### Adjusting pressure to reach a target change in volume per atom in ZrHfO4 (Pc)

The aim is to find the pressure at which the change in volume per atom of ZrHfO4 (Pc) reaches −2.320 %, within 0.300 %, using PBEsol calculations in Quantum ESPRESSO. At present, the calculations can be carried out at 4, 8, 12 and 16 GPa only.

A first run at 12 GPa comes out at −7.233 %. Next comes 8 GPa, because the value is too low and one run alone does not tell which way to go. This gives −4.924 %.

Using a straight line through the two latest results gives about 3.5 GPa, and the run at 4 GPa, the nearest setting, gives −2.429 %. This lies within the tolerance, so the search ends here.